### Reaching a target maximum gap near the Fermi level in Al5Sb2P3 (I-4m2) by varying the share of Al replaced by Zn

The question: at which share of Al replaced by Zn does the maximum gap near the Fermi level of Al5Sb2P3 (I-4m2) reach 0.759 eV, within 0.020 eV? Calculations with PBEsol in Quantum ESPRESSO answer it. Runs are available only at 0, 4, 10 and 20 %.

First run: at 20 %, the result is 0.244 eV. The search starts at the edge of the range of settings. That first value is already too low. So every remaining candidate lies on one side. Next comes 10 %. The result is 0.668 eV.

The value moved toward the target but did not reach it. We continue to 4 %, which gives 0.759 eV. That result is close enough to the target of 0.759 eV. The search stops here.